## A wanted density for ZrO2 (Pca2_1) by adjusting the strain along [100] under uniaxial stress

Calculations with rigid-ion Morse in LAMMPS 22 Jul 2025 are used to find the strain along [100] under uniaxial stress at which the density of ZrO2 (Pca2_1) equals 5.908 g/cm³ within 0.007 g/cm³. Only the settings -2.4, -1.2, 0, +1.2 and +2.4 % are available for calculation, and no values in between can be run.

Starting at 0 %, the result is 5.976 g/cm³.

It is known that stretching a crystal usually lowers its density. Because the current value is too high, the next run used +2.4 % and obtained 5.909 g/cm³. Since the result is within the tolerance, the search ends.